We search 14 crystals of space group Immm that contain nitrogen for a minimum direct gap of 0.412 eV within 0.090 eV, computing one candidate at a time with PBE in FLEUR. You start from the known mean atomic masses of the candidates, listed below.

| candidate | mean atomic mass (u) |
|---|---|
| YSc2In2N5 | 47.8 |
| Al2GaN3 | 27.6 |
| Lu2Al3N5 | 50.1 |
| YGa4N5 | 43.8 |
| YAl4N5 | 26.7 |
| Al2BN3 | 17.8 |
| Sc4InN5 | 36.5 |
| Sc2BiN3 | 56.8 |
| Lu2InN3 | 84.5 |
| Y2InN3 | 55.8 |
| Al2InN3 | 35.1 |
| Sc2GaN3 | 33.6 |
| Lu2In3N5 | 76.4 |
| Ga2InN3 | 49.4 |

Among crystals of space group Immm that contain nitrogen, those with a higher mean atomic mass mostly have a smaller minimum direct gap in earlier results, and this guides our choice.

Sc2GaN3 comes first, with a minimum direct gap of 1.720 eV.

That is too high, so the next candidate has a higher mean atomic mass: Sc2BiN3, with 56.8 u. It gives 1.190 eV.

Since the value exceeds the target, Lu2In3N5 comes next, with a higher mean atomic mass of 76.4 u. It gives 0.355 eV.

The value is close enough to 0.412 eV, so this crystal is the answer.